The task is to find, among 9 films that contain manganese, one whose maximum atomic spin moment is 3.1 μB within 0.1 μB. Calculations use LDA in SIESTA, one crystal at a time. The geometries come from an earlier relaxation with PBE. For each candidate, the density of states near the Fermi level from earlier calculations is as follows.

| candidate | crystal structure | film | DOS within 0.2 eV of the Fermi level (states/eV per atom) |
|---|---|---|---|
| MnCrTe2(110) | P4/mmm | 11.5 Å | 0.56 |
| Mn2GaSi(100) | Pmn2_1 | 5.8 Å | 0.64 |
| MnAlNi(11-20) | P6_3/mmc | 4.1 Å | 1.16 |
| Nb5Mn3Fe2(010) | – | 11 Å, Fe at the surface | 1.10 |
| MnFeTe2(10-10) | P-3m1 | 14.4 Å | 0.94 |
| NbMn(010) | – | 11 Å, Mn at the surface | 1.16 |
| MnZn2Cu(110) | P4/mmm | 7.7 Å | 0.65 |
| MnFeNi2(110) | P4/mmm | 5.6 Å | 0.95 |
| Mn2AlAs(100) | P2_1 | 14.1 Å | 0.79 |

Among films that contain manganese, a higher density of states near the Fermi level has mostly gone with a smaller maximum atomic spin moment in earlier results, and the choice follows this.

Calculated first, MnCrTe2(110) has a maximum atomic spin moment of 4.4 μB. Too high. Next comes Mn2AlAs(100), with a higher density of states near the Fermi level of 0.79 states/eV per atom, giving 2.9 μB. Below the target. A lower density of states near the Fermi level is tried with MnZn2Cu(110) (0.65 states/eV per atom), which gives 3.7 μB. Outcome: no match. The results and the search rule set a window for density of states near the Fermi level from 0.65 states/eV per atom to 0.79 states/eV per atom. No untried candidate lies in the window. The closest result was 2.9 μB, for Mn2AlAs(100).